# Screening films that contain zirconium for a target minimum direct gap

I want to find, among 9 films that contain zirconium, one with a minimum direct gap of 3.6 eV, within 0.1 eV. I compute the candidates one after another with PBE in CP2K 2026.2.

The table below lists the mean nearest-neighbour distance of each candidate, taken from earlier calculations.

| candidate | crystal structure | film | mean nearest-neighbour distance (Å) |
|---|---|---|---|
| ZrHfO4(100) | Cmmm | 6.8 Å | 1.99 |
| Zr3Se2O4(100) | – | 7 Å, Se at the surface | 2.18 |
| ZrO2(001) | rutile | 8.1 Å | 2.02 |
| ZrTiO4(001) | P2/c | 10.2 Å | 1.93 |
| ZrSe2(100) | Pca2_1 | 6.7 Å | 2.57 |
| Zr3S2O4(100) | – | 7 Å, S at the surface | 2.15 |
| ZrHfTi2O8(010) | Imm2 | 10.1 Å | 1.92 |
| ZrSiO4(001) | I4_1/a | 10.6 Å | 1.75 |
| ZrHfSe2O2(010) | – | 7 Å, Se at the surface | 2.24 |

Among films that contain zirconium, a larger mean nearest-neighbour distance has mostly gone with a smaller minimum direct gap in earlier results. I let this guide my choice. I start with ZrHfSe2O2(010). Its minimum direct gap comes out as 0.3 eV. With the result below the target, I go to a smaller mean nearest-neighbour distance and calculate ZrSiO4(001) (1.75 Å). It gives 4.1 eV. The value is above the target. I move to ZrHfTi2O8(010), whose mean nearest-neighbour distance is larger (1.92 Å), and obtain 1.8 eV. Search closed without a match. From the results so far and the rule that guided the search, the wanted crystal should have a mean nearest-neighbour distance between 1.75 Å and 1.92 Å, but none of the untried candidates falls in that range. The closest result was that of ZrSiO4(001), at 4.1 eV.